### Finding the strain along [010] under uniaxial stress that gives Al4Ga4As5P3 (Pm) the wanted transverse strain

The question here is what strain along [010] under uniaxial stress brings the transverse strain of Al4Ga4As5P3 (Pm) to 0.416 %, to within 0.040 %. Calculations with GFN1-xTB in tblite answer it. Calculations were possible at -1.6, -0.8, +0.8 and +1.6 %, and at no other settings.

First run at +0.8 %: -0.215 %.

The value so far is too low. Since a crystal that is stretched in one direction usually shrinks across it, the next run goes to -1.6 %, which gives 0.411 %.

That is within the tolerance, so the search stops here.